The question here is at which pressure the lattice parameter a of SrCaHf2O6 (P4/mmm) reaches 4.0796 Å, within 0.0030 Å. We answer it with PBEsol calculations in VASP. The available settings are limited to 0, 2.5, 5 and 10 GPa.

At 2.5 GPa, the first calculation yields 4.0605 Å. Our current value is too low, and pressure usually shortens the lattice parameters. The search therefore moves to 0 GPa, which gives 4.0790 Å. The result is close enough to the target, so we are done after two runs.